Sought among 9 crystals of space group C2: a transverse speed of sound of 3.256 km/s, within 0.050 km/s. Candidates are calculated one at a time with PET-OMAD-S in UPET 0.3.1.

Below are the volumes per atom of all candidates, as calculated earlier.

```
candidate      volume per atom (Å³)
Ta2SiGe3                     15.440
Zn4SiSn3As8                  24.134
Hf3Ti3Mo2N4                  13.277
K4Na4SiGe3As8                27.552
Zn4SiSn3P8                   21.355
Ta4As3P                      16.671
Ga6SbAs2P3                   22.202
Si3GeSnC3                    13.756
AlGa3Ag4S8                   20.883
```

Previous results for crystals of space group C2 mostly pair a larger volume per atom with a lower transverse speed of sound, and candidates are chosen accordingly. The first candidate, AlGa3Ag4S8, gives 2.099 km/s. Below the target, so a smaller volume per atom is tried next. Si3GeSnC3, at 13.756 Å³, gives 4.531 km/s. By a straight line through the last two results, the target lies near a volume per atom of 17.492 Å³. Ta4As3P, at 16.671 Å³, comes nearest and gives 2.789 km/s. A straight line through the last two results gives a volume per atom of about 15.890 Å³. The nearest candidate left, Ta2SiGe3 with 15.440 Å³, gives 3.142 km/s. After four runs, the search stops without a result. Its rule and the values found so far call for a volume per atom between 13.756 Å³ and 15.440 Å³, and no candidate left to try lies in that range. The closest value, 3.142 km/s, belongs to Ta2SiGe3.